We seek, among 13 crystals of space group Imm2, a crystal whose minimum direct gap is 0.43 eV to within 0.10 eV. Each candidate is calculated in turn using PBE in GPAW 26.7.0.

From earlier calculations, the candidates have the following mean nearest-neighbour distance:

| candidate | mean nearest-neighbour distance (Å) |
|---|---|
| Al3SbAsP | 2.49 |
| ZnCd2S3 | 2.43 |
| MgCd2S3 | 2.50 |
| BaCaZr2O6 | 2.19 |
| Cd3Te2Se | 2.74 |
| TiSnPb2O6 | 2.05 |
| AlGa2P3 | 2.39 |
| AlGaInAs3 | 2.53 |
| MgZn2Te3 | 2.69 |
| SrZrAl2O6 | 1.98 |
| HfAl2PbO6 | 1.99 |
| GaIn2AsP2 | 2.48 |
| ScPb2BiO6 | 2.13 |

For crystals of space group Imm2, earlier results indicate that the minimum direct gap is mostly smaller where the mean nearest-neighbour distance is larger. The choice of candidates follows this trend. The first candidate is MgCd2S3. Its minimum direct gap comes out as 1.69 eV. The value exceeds the target, so the choice moves to a larger mean nearest-neighbour distance. Cd3Te2Se (2.74 Å) gives 0.47 eV. The result meets the target of 0.43 eV, so this is the crystal that was looked for.